Among 14 crystals that contain zinc, one is sought whose band gap lies within 0.08 eV of 1.29 eV. Each candidate is calculated in turn with PBEsol in GPAW. Values of formation energy from earlier calculations are given for all candidates in the table below.

| candidate | formation energy (eV/atom) |
|---|---|
| MgZn3Se2S2 (Amm2) | -0.87 |
| Zn5SeS4 (Imm2) | -0.79 |
| Zn6Cd2SeS7 (P3m1) | -0.74 |
| SrCaZn4Bi4 (P2/m) | -0.29 |
| VZn2BAs4 (I-4) | 0.09 |
| Zn4TeSe2S (P1) | -0.61 |
| Zn4TeSeS2 (P-42m) | -0.64 |
| BaZn3Ga (I4mm) | -0.24 |
| MgZn2O3 (P6_3mc) | -1.86 |
| Zn4TeSe3 (Amm2) | -0.58 |
| ZnAl2 (P-3m1) | 0.01 |
| Zn4Si2GeSnO12 (R3) | -1.87 |
| ZnS (P3m1) | -0.83 |
| ZnP2C (I-42d) | 0.57 |

Earlier results for crystals that contain zinc show that those with a higher formation energy mostly have a smaller band gap. This guides the choice of candidates. The search starts with Zn4TeSe3, which gives 0.74 eV. Since the value lies below the target, MgZn3Se2S2 is chosen for its lower formation energy of -0.87 eV/atom. Its result is 1.67 eV. Linear estimate from the last two results: a formation energy of about -0.75 eV/atom. The closest candidate left is Zn6Cd2SeS7, at -0.74 eV/atom, which gives 1.27 eV. This is the crystal that was sought, and the search ends.